# Locating the biaxial strain in its plane at which Li4I2O (single layer) reached the desired electron affinity

The search concerned Li4I2O (single layer): at which biaxial strain in its plane would its electron affinity be 2.014 eV, within 0.006 eV? It was carried out with LDA in PySCF 2.15.1. All structures used here had first been relaxed with PBEsol. Calculations could be performed at 0, +0.75, +1.5 and +2.25 %, and at these settings alone.

The value obtained in the first run, at 0 %, was 1.933 eV. A value that was too low came from the first run, which had used the outermost setting. This left settings on a single side, and the run with +1.5 % that came next gave 2.018 eV. It fell within the tolerance, so the search stopped at this point. Exactly 2.014 eV would have required a setting of about +1.429 %, as interpolated between the runs.